Finding a crystal with a given formation energy among crystals of space group Cm

We had 12 crystals of space group Cm and wanted one with a formation energy of -0.78 eV/atom, give or take 0.06 eV/atom. Each candidate took its own PBEsol calculation in VASP 6.6.1, one after the other.

Earlier calculations had already given us the volume per atom of all the candidates. They are listed here.

| candidate | volume per atom (Å³) |
|---|---|
| Ti2MoSi5Ge | 13.98 |
| Pt8Si7Ge | 15.05 |
| Zr2Hf2NbN5 | 11.35 |
| Al4Ga4AsN7 | 12.10 |
| Hf3Nb4C3N4 | 11.15 |
| Si11Sn | 21.05 |
| Sc3AlInN5 | 10.94 |
| Mg2Zn3CdTe2Se4 | 26.41 |
| TiCrCN | 8.97 |
| Hf2SiC3 | 11.87 |
| TaNbMo2As8 | 17.15 |
| ZrHfSi3Ge | 16.47 |

We relied on a trend from earlier results for crystals of space group Cm: a larger volume per atom mostly came with a higher formation energy.

First up was Ti2MoSi5Ge. Its formation energy was -0.49 eV/atom.

The value was too high. Next came Zr2Hf2NbN5, a crystal with a smaller volume per atom (11.35 Å³), and it gave -1.84 eV/atom.

A straight line through the last two results put the target at a volume per atom of about 13.42 Å³. Of the crystals left, Al4Ga4AsN7 came nearest, with 12.10 Å³, and it gave -0.80 eV/atom.

So this crystal was the one, and the search ended.